Among 11 crystals that contain tin, the search looks for a band gap of 1.078 eV, allowing 0.100 eV. Each candidate is calculated separately with PBE in VASP 6.6.1. The structures used here come from a prior relaxation with PBEsol. Candidates, with their mean atomic mass as already known:

```
candidate   structure  mean atomic mass (u)
NiCuAgSn        F-43m                  87.2
SnC              Pnnm                  65.4
Ge4SnTe5           Cm                 104.7
LaTaSn2O6        Pmm2                  65.3
Al2HgSn            Cm                  93.3
CuAuSn2         P-3m1                 124.5
BaSrZrSnO6     P4_2/m                  53.1
GeSnO4         P2_1/m                  42.6
FePdSn4          I422                 106.2
SiGe2SnO8        Cmm2                  35.0
BaSrTiSnO6      F-43m                  48.8
```

Earlier results for crystals that contain tin show that those with a higher mean atomic mass mostly have a smaller band gap. This guides the choice of candidates. The search starts with Ge4SnTe5, which gives 0.294 eV. The result falls short of the target. Next comes NiCuAgSn, whose mean atomic mass is lower at 87.2 u. Result: 0.000 eV. NiCuAgSn moved the value away from the target. The mean atomic mass is therefore not the only factor, and the search continues. Since the value is below the target, the search moves to a lower mean atomic mass. LaTaSn2O6, at 65.3 u, yields 1.062 eV. The crystal meets the criterion, so no further candidate is needed. Total: three runs.